Search over strain along [111] under uniaxial stress for TiAlMo6 (Pm-3). Target transverse strain: 0.7 % ± 0.1 %. Method EAM, program LAMMPS 22 Jul 2025. We can compute at -3, -1.5, +1.5 and +3 %, and at no setting in between.

Starting at +3 %: -0.9 %. Current result: too low. Because a crystal that is stretched in one direction usually shrinks across it, -1.5 % is the setting to try next. The run gives 0.5 %. Still short of the target. Further on, at -3 %: 1.0 %. No setting meets the target. -3 % and -1.5 % are neighbours, and 0.7 % lies between their results, but neither result is within tolerance. The closest is -1.5 % at 0.5 %. A straight line between the two results reaches 0.7 % at about -2.1 %.